The goal is to find the biaxial strain in the (10-10) plane that brings the volume per atom of ReW2MoSe8 (P3m1) to 18.974 Å³, with a tolerance of 0.050 Å³. Each run is a PBE+D3(BJ) calculation in GPAW. The available runs cover -2.25, -1.5, -0.75 and 0 %, and no other settings.

Starting at −0.75 %, we obtain 19.337 Å³. So far the value is too high. Since stretching a crystal usually gives it more volume, the next run uses −1.5 %, which gives 19.083 Å³. This is an improvement, but not yet enough, so we continue to −2.25 % and get 18.841 Å³. So −2.25 % and −1.5 % bracket the target of 18.974 Å³, yet neither result is close enough. The nearer one is −1.5 %, giving 19.083 Å³. If we draw a straight line between the two results, it reaches the target at roughly −1.84 %.